The aim here is to find the thickness of a hydrogen-capped film with (11-20) faces at which Si (P6_3/mmc) attains an ionisation energy of 5.18 eV, to within 0.05 eV. The ionisation energy is computed with PBEsol in GPAW. Calculations are available only at the following settings: 3.8, 5.7, 7.7 and 9.6 Å.

The search opens with a run at 9.6 Å, which gives 4.72 eV.
With the extreme setting already giving too low a value, the search can only proceed in one direction. The next run therefore uses 5.7 Å, and the value it gives is 5.20 eV.
With the result now inside the tolerance, the search ends. It required two runs in all.